What we set out to find was the pressure that brought the density of Ba2CaOsO6 (Fm-3m) to 6.93 g/cm³ within 0.03 g/cm³, using PET-OMat-S calculations in UPET 0.3.1. Only the settings 0, 3, 6 and 12 GPa are admissible for the calculations.

To begin with we ran at 0 GPa, and the result was 6.60 g/cm³. Since pressure raises the density, and our value was too low, we went to 3 GPa next. It came out at 6.77 g/cm³. We drew a straight line through the last two points, which hit the target near 5.8 GPa. We ran at 6 GPa, the closest setting we had, and got 6.92 g/cm³. That landed within the tolerance, which ended the search.